**On the share of Zn replaced by Cd required for a chosen density in ZnS (zinc blende)**

At which share of Zn replaced by Cd does the density of ZnS (zinc blende) reach 4.220 g/cm³, within 0.030 g/cm³? Calculations with PET-OMAD-S in UPET 0.3.1 are used to find out. No setting other than 0, 25, 50, 75 and 100 % is available for a run.

At 75 %, the starting point, the result is 4.740 g/cm³. The value is above the target, but the direction of change is not yet known. At 50 %, a second run gives 4.598 g/cm³. The last step went the right way but not far enough. The next run, at 0 %, gives 4.209 g/cm³. This meets the tolerance. The search is complete.